Matching a target maximum zone-centre phonon frequency without LO shift within a set of crystals that contain lutetium

We search 12 crystals that contain lutetium for a crystal with a maximum zone-centre phonon frequency without LO shift of 125 cm⁻¹, accepting deviations up to 20 cm⁻¹. Each candidate is calculated separately with LDA in GPAW.

The candidates are listed below together with their mean atomic mass, which is known beforehand.

| candidate | mean atomic mass (u) |
|---|---|
| LuNiSb (half-Heusler) | 118 |
| LuPtBi (half-Heusler) | 193 |
| LaLuN2 (P4/mmm) | 85 |
| LuPtSb (half-Heusler) | 164 |
| LuIr (CsCl type) | 184 |
| LuB2 (P6/mmm) | 66 |
| LuBSe3 (R-3c) | 85 |
| LuPdSb (half-Heusler) | 134 |
| LuPd3 (Cu3Au type) | 124 |
| LuAuSn (half-Heusler) | 164 |
| Lu3PbC (Pm-3m) | 149 |
| LuIn3 (Cu3Au type) | 130 |

For crystals that contain lutetium, earlier results indicate that a higher mean atomic mass mostly comes with a lower maximum zone-centre phonon frequency without LO shift, so the next candidate is picked accordingly.

The calculation for LuIn3, the first candidate, yields 150 cm⁻¹. This is too high, so the next candidate should have a higher mean atomic mass. We choose LuPdSb, whose mean atomic mass is 134 u, and obtain 168 cm⁻¹. With LuPdSb the value moved in the wrong direction, so the mean atomic mass alone does not decide the result. Nevertheless, the search is continued. To bring the value down toward the target, a crystal with a higher mean atomic mass is chosen next: Lu3PbC, at 149 u, which gives 469 cm⁻¹. The calculation for Lu3PbC does not follow the rule of thumb and leaves the value further from the target. The mean atomic mass is therefore not the sole factor, and the search continues. Because the last result is too high, we move to LuPtBi, whose mean atomic mass of 193 u is higher. The calculation yields 134 cm⁻¹. This crystal thus meets the target within the tolerance, which concludes the search after four runs.